### Screening crystals with the antifluorite structure for a target minimum direct gap

Which of 8 crystals with the antifluorite structure reaches a minimum direct gap of 5.280 eV, within 0.080 eV? To answer this, I computed the minimum direct gap of one candidate at a time with WC in Quantum ESPRESSO.

The volume per atom of every candidate is known from earlier calculations and is given in the following table.

```
candidate	volume per atom (Å³)
Li2O	8.06
Rb2Se	41.91
Li2Te	22.50
Rb2O	25.01
Rb2S	37.89
Li2Se	17.53
Li2S	15.23
Rb2Te	50.17
```

Earlier results for crystals with the antifluorite structure show that those with a larger volume per atom mostly have a smaller minimum direct gap. I used this trend to guide the choice of candidates.

The first candidate was Li2Te, for which I obtained a minimum direct gap of 3.075 eV. That is too low. Moving to a smaller volume per atom, I calculated Li2O, whose volume per atom is 8.06 Å³, and found 5.277 eV. This crystal is therefore the one I was looking for.